The density of states at the Fermi level of crystals that contain niobium: a search for a target value

Calculations with PW91 in FLEUR are used to identify which of 8 crystals that contain niobium reaches a density of states at the Fermi level of 0.295 states/eV per atom, within 0.010 states/eV per atom, by taking the candidates one at a time. It should be kept in mind that the geometries come from a prior relaxation with PBE.

Below, the candidates are listed together with their mean atomic mass, which is already known.

| candidate | mean atomic mass (u) |
|---|---|
| NbN (WC type) | 53.46 |
| NbW (Cmmm) | 138.37 |
| Ta2NbC3 (P-3m1) | 81.81 |
| NbSi2 (Fddd) | 49.69 |
| NbW2C3 (P-3m1) | 82.77 |
| NbMo (Cmmm) | 94.43 |
| Hf2NbC3 (P-3m1) | 80.99 |
| TaNb (Cmmm) | 136.93 |

The choice of candidates is guided by what earlier results show for crystals that contain niobium, namely that those with a higher mean atomic mass mostly have a higher density of states at the Fermi level.

For the first candidate, NbW, the density of states at the Fermi level is found to be 0.599 states/eV per atom. Because the last value is too high, the next candidate should have a lower mean atomic mass. NbMo, at 94.43 u, is chosen and yields 0.606 states/eV per atom. The result for NbMo moved away from the target, against the rule of thumb, so the mean atomic mass is clearly not all that counts. The search continues nonetheless. Being above the target, the result points toward a lower mean atomic mass, so we calculate Hf2NbC3 (80.99 u) and find 0.270 states/eV per atom. If the last two results are joined by a straight line, the target falls at a mean atomic mass of about 81.99 u. The nearest candidate still available is Ta2NbC3, at 81.81 u, with a result of 0.289 states/eV per atom. This is within the tolerance around the target of 0.295 states/eV per atom, so the crystal sought has been found.